The aim is to identify, among 14 crystals of two elements, one whose minimum direct gap equals 3.1 eV within 0.2 eV. Each candidate is calculated separately in GPAW using SCAN. The crystal structures had been relaxed with r2SCAN+D3(BJ) before these calculations were performed.

The mean atomic mass of each candidate is already known and is listed below.

\begin{tabular}{lrr}
\hline
candidate & structure & mean atomic mass (u) \\
\hline
PbF4 & I4/mmm & 56.6 \\
BiI & C2/m & 167.9 \\
SnI4 & P-43m & 125.3 \\
SiI3 & C2/m & 102.2 \\
ZrSe2 & I4\_1/amd & 83.1 \\
SiBr3 & C2/m & 66.9 \\
GeC & P6\_3/mmc & 42.3 \\
HfO2 & CdI2 type & 70.2 \\
SiCl3 & C2/m & 33.6 \\
Se3Cl2 & P2\_1/c & 61.6 \\
ZrSe2 & CdI2 type & 83.1 \\
ZrI4 & P-43m & 119.8 \\
SiO2 & CdI2 type & 20.0 \\
GaTe & C2/m & 98.7 \\
\hline
\end{tabular}

Among crystals of two elements, earlier results indicate that a higher mean atomic mass mostly goes with a smaller minimum direct gap. The choice of candidates follows this trend.

HfO2 is taken as the starting candidate, and its minimum direct gap is found to be 5.4 eV.

That is too high, so the next candidate has a higher mean atomic mass: ZrI4, at 119.8 u. It gives 3.1 eV.

This crystal therefore meets the target of 3.1 eV within the tolerance and is the one sought.